## CdGeSb2Te5 (P3m1) and biaxial strain in the (0001) plane: a step-by-step search for a wanted density

In this example we want to find the biaxial strain in the (0001) plane at which the density of CdGeSb2Te5 (P3m1) comes to 6.53 g/cm³, within 0.01 g/cm³. We answer this with calculations using rev-vdW-DF2 in Quantum ESPRESSO 7.5. Only -2.25, -1.5, -0.75 and 0 % are available as settings for the runs, and any answer must be chosen from among them.

At 0 %, the starting point of the search, the result is 6.48 g/cm³.

With a value that is too low, we can use what physics tells us to pick the next setting. In this case stretching a crystal usually lowers its density, which points toward −1.5 %, and that setting gives 6.58 g/cm³.

If we draw a straight line through the two most recent results, it meets the target near −0.75 %. We therefore run at −0.75 %, the closest available setting, and get 6.53 g/cm³.

This is close enough to 6.53 g/cm³ to count as a match, so no further runs are needed. In total we made three runs.